At which share of Ga replaced by B does the Debye temperature of GaAs (zinc blende) reach 339.9 K, within 10.0 K? Calculations with PET-OMAD-S in UPET answer this. Results can be obtained at 0, 25, 50, 75 and 100 % only.

The search starts at 75 %. The result is 498.2 K.

This is too high. One run does not show which way to go, so a second run follows at 25 %. It gives 342.0 K. This meets the target of 339.9 K. The search took two runs.